Screening of crystals that contain gallium by volume per atom

Target for this search: a volume per atom of 12.34 Å³, within 0.60 Å³, among 9 crystals that contain gallium. The candidates are calculated one by one with r2SCAN in VASP.

As a guide, the mean atomic mass of each candidate is tabulated below.

| candidate | mean atomic mass (u) |
|---|---|
| BeGa2P2S (P-6m2) | 40.41 |
| Ga2In2SbAs3 (P3m1) | 89.45 |
| Ga2SbAs2P (Cm) | 73.67 |
| SrGaCu2 (R-3m) | 71.11 |
| Al3GaO6 (R3) | 24.67 |
| Ga2BiSe4 (P4/nnc) | 94.90 |
| ScAlGaIn3N6 (Cm) | 47.51 |
| Ga3As2P (Cmc2_1) | 65.00 |
| Y2Sc2GaN5 (R3m) | 40.75 |

Previous results for crystals that contain gallium point to a common tendency, namely that a higher mean atomic mass mostly accompanies a larger volume per atom. This informs the choice.

Starting with Ga2In2SbAs3, the result was 27.23 Å³.

Too high. Following the rule of thumb, Y2Sc2GaN5 was chosen next for its lower mean atomic mass of 40.75 u, and it gave 12.30 Å³.

The result matches the target of 12.34 Å³, so this is the crystal that was looked for. The search took two runs.